Here we look for a pressure that brings the lattice parameter a of Lu2Si2O7 (C2/m) to 6.6541 Å. The tolerance is 0.0040 Å. The runs use PBEsol in the unnamed code. Only a fixed set of settings can be run: 0, 4, 8, 12 and 16 GPa.

Our first setting is 4 GPa. It gives 6.7038 Å. The last value was too high. Since pressure usually shortens the lattice parameters, the right move is toward 8 GPa. The result there is 6.6797 Å. A straight line through the last two runs reaches the target at about 12.2 GPa. The nearest available setting is 12 GPa. It gives 6.6636 Å. Using a straight line through the last two runs, we expect the target near 14.4 GPa. The closest setting is 16 GPa, and it gives 6.6541 Å. That falls within the tolerance. We are done after four runs.